# Matching a target ionisation energy among films that contain silicon

This search looked for a crystal among 9 films that contain silicon whose ionisation energy came to 5.382 eV within 0.200 eV, calculating each candidate in turn with HSE06@PBE in GPAW. Before these calculations, all structures had been relaxed using LDA. Earlier calculations had already given the band gap of every candidate. These values were as follows.

| candidate | crystal structure | film | band gap (eV) |
|---|---|---|---|
| LiSi2N3(110) | Cmc2_1 | 13.7 Å | 5.089 |
| Si2Ge3Sn(010) | Imm2 | 6.0 Å, H-capped | 1.693 |
| SiPbO4(100) | Pmn2_1 | 6.0 Å | 1.753 |
| Si6SbN5O3(110) | – | 14 Å, Sb at the surface | 1.228 |
| SiGe4(100) | C2/m | 5.7 Å, H-capped | 2.378 |
| SiO2(001) | P4_32_12 | 8.6 Å | 5.656 |
| ZnSiN2(11-20) | R3m | 9.1 Å | 2.581 |
| SiGe3(11-20) | R3m | 9.8 Å, H-capped | 1.605 |
| HfSiC2(11-20) | P3m1 | 6.7 Å | 1.979 |

Among films that contain silicon, a larger band gap had mostly gone with a higher ionisation energy in earlier results, and the candidates were chosen accordingly. First, LiSi2N3(110) was calculated, giving 6.443 eV. Since the value was above the target, the search moved to a smaller band gap with ZnSiN2(11-20), at 2.581 eV, which gave 6.299 eV. This was too high, so a crystal with a smaller band gap came next: SiPbO4(100), with 1.753 eV. It gave 8.823 eV. Against the rule of thumb, the result for SiPbO4(100) lay further from the target than before. The band gap thus did not account for everything, and the search proceeded. A result that high called for a smaller band gap. The next candidate, Si6SbN5O3(110), with a band gap of 1.228 eV, gave 5.342 eV. This crystal met the tolerance, and the search stopped after four runs.